This section searches 10 crystals of three elements for one whose effective hole mass is 1.394 mₑ, within 0.030 mₑ. Each candidate is calculated separately with GLLB-SC in GPAW. These calculations used structures relaxed in advance with PBEsol.

Values of band gap from earlier calculations are available for all candidates and are given below.

```json
[
  {"candidate": "Zn2CdS3 (P3m1)", "band gap (eV)": 2.9},
  {"candidate": "Ca5As3H (P6_3/mcm)", "band gap (eV)": 1.4},
  {"candidate": "Al2InSb3 (Imm2)", "band gap (eV)": 1.7},
  {"candidate": "Zn3Se2S (P3m1)", "band gap (eV)": 2.5},
  {"candidate": "ScGaN2 (P-4m2)", "band gap (eV)": 3.5},
  {"candidate": "Pb2SeS (P-3m1)", "band gap (eV)": 2.2},
  {"candidate": "NaSbTe2 (R-3m)", "band gap (eV)": 1.4},
  {"candidate": "Sr2PBr (R-3m)", "band gap (eV)": 3.3},
  {"candidate": "ZnPbS2 (P-4m2)", "band gap (eV)": 1.5},
  {"candidate": "Cd2HgS3 (P3m1)", "band gap (eV)": 1.3}
]
```

Earlier results for crystals of three elements show that a larger band gap mostly goes with a larger effective hole mass. This tendency guided the choice of candidates.

The search begins with Zn3Se2S, which gives 0.318 mₑ.

Since the result is too low, ScGaN2 is chosen next for its larger band gap of 3.5 eV. Its calculated value is 1.386 mₑ.

As the result lies within the tolerance, the search ended with this crystal.